The search covers 12 crystals of four elements. The goal is a volume per atom of 19.052 Å³, within 0.600 Å³. One by one, candidates get a PET-OMat-S+D3(BJ) calculation in UPET 0.3.1. Here are the candidates with their mean atomic mass, which is already known.

| candidate | structure | mean atomic mass (u) |
|---|---|---|
| KLaTi2O6 | P4/mmm | 36.97 |
| Y2AlGaN4 | R3m | 41.32 |
| W3MoSe2S6 | Cm | 83.15 |
| Cd3HgTe3Se | Cm | 124.95 |
| In2Sb2Te3S3 | Cm | 95.21 |
| Mg6Te2Se3S | P3m1 | 55.83 |
| Sc2AlInN4 | Pmm2 | 35.97 |
| Al2In4Se3S3 | Cm | 70.53 |
| Zn2HgSe2S | Imm2 | 86.89 |
| Al4Sb2AsP | P-42m | 57.17 |
| Ga4TeSe2S | R3m | 74.56 |
| AlGa3AsP3 | Cm | 50.50 |

Earlier results for crystals of four elements show a pattern. Those with a higher mean atomic mass mostly have a larger volume per atom. This guides the choice of the next candidate. Ga4TeSe2S comes first. It gives 24.926 Å³. Too high. AlGa3AsP3 has a lower mean atomic mass, namely 50.50 u, so it comes next. It gives 20.822 Å³. A linear estimate puts the ideal mean atomic mass at about 40.12 u. Among those left, Y2AlGaN4 is nearest with 41.32 u. It gives 11.605 Å³. So the search comes up empty. The wanted mean atomic mass should sit between 41.32 u and 50.50 u. That follows from the results so far and from the rule that guided the search. But none of the remaining candidates lies in that range. The closest was AlGa3AsP3, with 20.822 Å³.